We wish to know the shear strain between [001] and [100] at which the minimum direct gap of Si7Ge8Sn (P-4m2) comes to 1.36 eV, give or take 0.01 eV. Calculations with B3LYP, carried out in VASP 6.6.1, will settle the question. Before these calculations were made, each structure was relaxed using PBEsol. We are restricted to the settings 0, +1.5, +3 and +4.5 %, since runs are possible at these and at no others.

At +1.5 % the calculation gives 1.46 eV.

Since the result is too high and its trend is not yet known, a second calculation is carried out at +4.5 %, giving 1.36 eV.

We are within the tolerance, so the search is complete.